Using PET-OMAD-S in UPET 0.3.1, candidates among 11 point defects in crystals that contain zirconium are calculated one by one until one has a defect formation energy within 0.30 eV of 3.62 eV. From earlier calculations, the candidates have the outward shifts of the neighbours shown in the table.

```
candidate   crystal structure                                                                 defect  mean outward shift of neighbours (Å)
ZrTi4N5                  C2/m                             Ti vacancy (site 1 of 2), cell of 29 atoms                                 0.078
ZrTiC2                   R-3m                                           Zr vacancy, cell of 27 atoms                                 0.073
BaSrZrNbO6              F-43m                                    Sr-on-Ba antisite, cell of 40 atoms                                -0.028
ZrOs                CsCl type                                    Zr-on-Os antisite, cell of 32 atoms                                 0.054
Zr2Al                  I4/mcm  Al vacancy, −0.8% biaxial strain in the (001) plane, cell of 23 atoms                                -0.035
Zr3NbC4                  R-3m                             Zr vacancy (site 1 of 2), cell of 31 atoms                                 0.071
Zr4Al3                 P6/mmm                             Zr vacancy (8-fold site), cell of 27 atoms                                -0.071
ZrTiH2                  P-4m2                                           Zr vacancy, cell of 31 atoms                                -0.080
Zr                     P6/mmm                            Zr vacancy (14-fold site), cell of 35 atoms                                 0.011
Zr2Hf2CN3               P-6m2                             N vacancy (next to 6 Hf), cell of 31 atoms                                 0.022
ZrTaSi2                  R-3m                                           Si vacancy, cell of 27 atoms                                 0.012
```

Earlier results for point defects in crystals that contain zirconium show that those with a larger outward shift of the neighbours mostly have a higher defect formation energy. This guides the choice of the next candidate.

Candidate one, the Zr vacancy in ZrTiH2, has a defect formation energy of 2.60 eV. Too low. Next is the Zr vacancy in Zr4Al3, chosen for its larger outward shift of the neighbours of -0.071 Å, and it gives 1.43 eV. Contrary to expectation, the value for the Zr vacancy in Zr4Al3 lies further from the target. Clearly more than outward shift of the neighbours matters, so the search goes on. Since the value is too low, the search moves to a larger outward shift of the neighbours. The choice is the Sr-on-Ba antisite in BaSrZrNbO6 (-0.028 Å), which gives 0.10 eV. With the Sr-on-Ba antisite in BaSrZrNbO6, the result moved away from the target, which the rule of thumb did not predict. Outward shift of the neighbours is not everything, and the search continues. Since the value is too low, the search moves to a larger outward shift of the neighbours. The choice is the Zr-on-Os antisite in ZrOs (0.054 Å), which gives 0.85 eV. Since the value is too low, the search moves to a larger outward shift of the neighbours. The choice is the Ti vacancy in ZrTi4N5 (0.078 Å), which gives 3.44 eV. Since this result meets the target within the tolerance, this crystal is the answer.